Target: a volume per atom of 31.97 Å³ for Mg4Te3Se (Cm), within 0.06 Å³. To get there, the biaxial strain in the (001) plane is changed and each run is calculated in VASP 6.6.1 with PBE. The available settings are -1.5, 0, +1.5 and +3 %, and no others can be run.

The first setting tried is 0 %, which gives 32.42 Å³. Current value too high. As stretching a crystal usually gives it more volume, −1.5 % is the setting to try now. It gives 31.97 Å³. Close enough to 31.97 Å³. Stopped after two runs.